Goal: find the strain along [001] under uniaxial stress at which FeNiPdPt (Pmmm) has a volume per atom of 13.73 Å³ (±0.01 Å³). All runs used PBE in VASP. Runs are only available at -2, -1, 0, +1 and +2 %.

Starting at 0 %: 13.65 Å³.

The value is too low, and since stretching a crystal usually gives it more volume, the next run uses +2 %. It gives 13.73 Å³.

That is within the tolerance, so the search stops here.